Exercise: at which pressure does the lattice parameter a of Y2Al5BN8 (P3m1) reach 3.180 Å, within 0.003 Å? Calculations with PBE in GPAW answer this. We may compute the crystal at 0, 3, 6 and 9 GPa and at no other setting.

We begin at 6 GPa and obtain 3.198 Å. With the value too high and given that pressure usually shortens the lattice parameters, the search moves to 9 GPa. Result: 3.179 Å. This matches 3.180 Å within the tolerance, which ends the search.